## Adjusting the mean nearest-neighbour distance of LaCl3 (P6_3/m) by biaxial strain in the (0001) plane

The question addressed here is which biaxial strain in the (0001) plane gives LaCl3 (P6_3/m) a mean nearest-neighbour distance of 2.951 Å, with a tolerance of 0.001 Å. The answer is obtained from PET-MAD-S 1.6 calculations in UPET. Runs can be carried out at -2.4, -1.6, -0.8 and 0 % only.

The first run, at 0 %, gives 2.954 Å.

With the value too high, the relation that stretching a crystal usually moves its atoms apart determines the side on which to continue. The run at -0.8 % returns 2.951 Å.

This result is within the tolerance, and the search ends after two runs.